Which of 13 crystals of space group R-3m has a maximum zone-centre phonon frequency without LO shift of 624.2 cm⁻¹, within 20.0 cm⁻¹? The maximum zone-centre phonon frequency without LO shift is calculated with r2SCAN in the unnamed plane-wave code, one candidate at a time.

Earlier calculations give the mean nearest-neighbour distance for each candidate, as listed below.

| candidate | mean nearest-neighbour distance (Å) |
|---|---|
| NaLuO2 | 2.30 |
| Sr2N | 2.60 |
| Na4HgAs2 | 2.77 |
| Ca3Ta2O8 | 1.95 |
| RuMo | 2.74 |
| AuPt | 2.82 |
| NaLuSe2 | 2.86 |
| TiVC2 | 2.10 |
| BaSrTe2 | 3.41 |
| NaLuS2 | 2.74 |
| In2AsP | 2.78 |
| GaIn3Cd2O8 | 2.10 |
| Mg3Sn2S2 | 2.65 |

Earlier results for crystals of space group R-3m show that those with a larger mean nearest-neighbour distance mostly have a lower maximum zone-centre phonon frequency without LO shift, and this guides the choice.

The search begins with Sr2N, which gives 368.6 cm⁻¹.

GaIn3Cd2O8 follows, as its mean nearest-neighbour distance of 2.10 Å is smaller and the last result was too low. The result is 624.6 cm⁻¹.

The search is complete, since this crystal's result is within the tolerance.